# Selecting among crystals that contain scandium by their density

The aim is to find, among 13 crystals that contain scandium, a crystal whose density is 7.97 g/cm³ to within 0.10 g/cm³. Candidates were calculated one after another using PBE in VASP 6.6.1.

The table below lists the mean atomic mass of each candidate, which is already known.

\begin{tabular}{lr}
\hline
candidate & mean atomic mass (u) \\
\hline
ScAl2Ga2In3O12 (R3) & 39 \\
Sc2AlAg (F-43m) & 56 \\
ScMn3Fe3Sn6 (P6mm) & 84 \\
ScNbO4 (P2\_1) & 34 \\
YScN2 (Cm) & 40 \\
Sc3CuRu2 (P-3m1) & 67 \\
ScBN2 (Pmmn) & 21 \\
ScAlBi2O6 (Imm2) & 59 \\
LuScAl2O6 (P3m1) & 37 \\
LaYSc2O6 (P-3m1) & 41 \\
Sc3Al4InN8 (R-3m) & 29 \\
ScAsO4 (I4\_1/amd) & 31 \\
Sc3C2I (P-3m1) & 48 \\
\hline
\end{tabular}

For crystals that contain scandium, earlier results indicate that the density is mostly higher where the mean atomic mass is higher. The choice of candidates follows this tendency. A first calculation on Sc2AlAg yields 4.70 g/cm³. As the result falls short of the target, the search moves to a higher mean atomic mass. The next candidate, ScMn3Fe3Sn6 (84 u), yields 8.01 g/cm³. The result falls within the tolerance, so this crystal is the one that was looked for, and the search ends after two runs.